It is to be determined at which pressure the volume per atom of Sc2GaN3 (Immm) is 10.62 Å³, with a tolerance of 0.05 Å³. PBE calculations in VASP 6.6.1 are used for this. Only the settings 0, 5, 10 and 20 GPa are available for the runs.

A first run was made at 0 GPa, giving 11.03 Å³. With the value so far being too high, the search is moved towards 5 GPa, because pressure lowers the volume per atom. This run gives 10.76 Å³. The direction of the last step was correct, but it did not go far enough. At 20 GPa, further on, 10.13 Å³ was obtained. A linear estimate from the last two runs places the target near 8.3 GPa. The closest available setting is 10 GPa, where 10.53 Å³ was obtained. The search is concluded without a suitable setting being found. The target, 10.62 Å³, falls between the results for 5 GPa and 10 GPa, but both lie outside the tolerance. The best result is 10.53 Å³, obtained with 10 GPa, and the target would be reached at about 8.0 GPa by linear interpolation.